Looking through films that contain oxygen for a given ionisation energy

Using PBE in VASP, we calculate the ionisation energy of 16 films that contain oxygen one by one until a value of 6.006 eV, within 0.100 eV, is found.

We begin from the mean nearest-neighbour distance of the candidates, taken from earlier calculations and given in the table that follows.

```
candidate	crystal structure	film	mean nearest-neighbour distance (Å)
MgSiO3(100)	C2/m	5.2 Å	1.781
YScO3(11-20)	P3m1	3.5 Å	2.023
Ta2O5(100)	Pmmn	9.7 Å	1.915
Y2SeO2(11-20)	P-3m1	5.8 Å	2.345
ZnCdO2(11-20)	P3m1	6.9 Å	1.994
PbSb2O6(11-20)	P-31m	5.4 Å	1.990
Y2HfO5(001)	Cmcm	16.3 Å	2.106
Mg3ZnO4(11-20)	R-3m	7.6 Å	2.051
MgZn5O6(10-10)	P31m	9.9 Å	1.949
TiZnO3(0001)	R-3	14.1 Å	1.907
SiO2(001)	rutile	5.4 Å	1.685
Na2Ag2TeO(100)	Cmm2	8.2 Å	2.236
ZrHfO4(100)	I-4m2	8.1 Å	2.002
MgO(110)	rock salt	9.0 Å	2.046
CdSnO3(001)	C2/m	7.2 Å	2.071
Zr3Ti2O10(100)	–	9 Å, Ti at the surface	1.978
```

For films that contain oxygen, earlier results indicate that the ionisation energy is mostly lower where the mean nearest-neighbour distance is larger. The choice of candidates follows this trend.

The first candidate is MgZn5O6(10-10). Its ionisation energy is 6.228 eV.

To bring the value down, the next candidate is Zr3Ti2O10(100), with a larger mean nearest-neighbour distance, namely 1.978 Å. Its result is 6.005 eV.

Since the result falls within the tolerance, the search ends with this crystal.